I tried to determine the biaxial strain in its plane at which Ga3Se2S (single layer) reaches a mean nearest-neighbour distance of 2.409 Å, allowing a deviation of 0.002 Å. All runs were done with PET-OMat-S+D3(BJ) in UPET. Runs were possible only at -1.5, 0, +1.5 and +3 %, so I had to choose from these values.

I began with a run at -1.5 %, which gave 2.396 Å. Because stretching a crystal usually moves its atoms apart, and my value was too low, I tried +1.5 % next and obtained 2.424 Å. Using the last two runs for a linear estimate, I expected the target at roughly -0.1 %. At 0 %, the closest setting I had, the result was 2.410 Å. The result is within the tolerance, which ended the search after three runs.

The table below lists all of my runs in the order I made them.

| strain (%) | mean nearest-neighbour distance (Å) |
|---|---|
| -1.5 | 2.396 |
| 1.5 | 2.424 |
| 0 | 2.410 |